For CsRbGe2Cl6 (Pm), what strain along [100] under uniaxial stress gives a volume per atom of 31.37 Å³ within 0.02 Å³? Calculations with PBEsol, done in GPAW 26.7.0, will tell us. The available settings are -1.6, -0.8, 0, +0.8 and +1.6 %. Any answer therefore has to be one of these values.

At -1.6 %, the starting point, the calculation yields 31.05 Å³.
The result so far is too low. Since stretching a crystal usually gives it more volume, the next setting should lie on the side that corrects this, so we ran 0 %, which gave 31.22 Å³.
A linear estimate from the last two runs puts the target at roughly +1.41 %. The nearest setting available is +1.6 %, and the run there yields 31.41 Å³.
At 0 % we were on one side of the target and at +1.6 % on the other. The next run, at +0.8 %, sits between the two and gives 31.31 Å³.
No available setting gives a result within the tolerance. The neighbouring settings +0.8 % and +1.6 % bracket the target of 31.37 Å³, yet both miss it. Of the two, +1.6 % comes closest, at 31.41 Å³. Interpolating linearly between them, we would expect the target near +1.28 %.